A crystal with a chosen work function among films that contain silicon

Which of 14 films that contain silicon has a work function of 4.745 eV, within 0.040 eV? Runs with PBEsol in GPAW 26.7.0 test one candidate at a time.

Table: mean nearest-neighbour distance for each candidate, from earlier calculations.

<table>
<tr><th>candidate</th><th>crystal structure</th><th>film</th><th>mean nearest-neighbour distance (Å)</th></tr>
<tr><td>CoPdSiGe(100)</td><td>P2_1</td><td>4.7 Å</td><td>2.3277</td></tr>
<tr><td>Na2AlSi2Sn(100)</td><td>–</td><td>8 Å, Sn at the surface</td><td>2.7191</td></tr>
<tr><td>CoNiSi(001)</td><td>Pnma</td><td>10.5 Å</td><td>2.2749</td></tr>
<tr><td>Ta3Si5Ge(001)</td><td>C2</td><td>19.8 Å</td><td>2.5733</td></tr>
<tr><td>Ta2Si(101)</td><td>I4/mcm</td><td>3.9 Å</td><td>2.5791</td></tr>
<tr><td>CoSi2(111)</td><td>fluorite</td><td>12.3 Å</td><td>2.2880</td></tr>
<tr><td>SiSn3(110)</td><td>I-42d</td><td>11.2 Å</td><td>2.7281</td></tr>
<tr><td>AlPt4Si3(100)</td><td>–</td><td>11 Å, Al at the surface</td><td>2.4136</td></tr>
<tr><td>WSi2(101)</td><td>I4/mmm</td><td>8.9 Å</td><td>2.5507</td></tr>
<tr><td>PdSi(001)</td><td>Pnma</td><td>12.2 Å</td><td>2.4226</td></tr>
<tr><td>W3Si4As2(001)</td><td>–</td><td>12 Å, As at the surface</td><td>2.6175</td></tr>
<tr><td>ZrSi2(001)</td><td>Cmcm</td><td>9.1 Å</td><td>2.5280</td></tr>
<tr><td>Hf2Si3Ge(100)</td><td>C2</td><td>8.8 Å</td><td>2.6075</td></tr>
<tr><td>CrSi2(0001)</td><td>P6_222</td><td>8.4 Å</td><td>2.3834</td></tr>
</table>

Guide for the search: in earlier results for films that contain silicon, the work function is mostly smaller where the mean nearest-neighbour distance is larger. First candidate: CoSi2(111). Its work function comes out at 5.075 eV. This is too high. The next choice is PdSi(001), whose mean nearest-neighbour distance is larger, at 2.4226 Å. It gives 4.620 eV. A straight line through the last two results puts the target at a mean nearest-neighbour distance of about 2.3856 Å. Closest among those left is CrSi2(0001) (2.3834 Å), which gives 4.293 eV. This step went away from the target, although the rule of thumb said otherwise. So the mean nearest-neighbour distance does not explain everything. CrSi2(0001) is set aside, and the search continues. Since the last result is too low, tried CoPdSiGe(100) (a smaller mean nearest-neighbour distance, 2.3277 Å) and got 4.762 eV. With 4.762 eV, CoPdSiGe(100) meets the target. The search ends after four runs.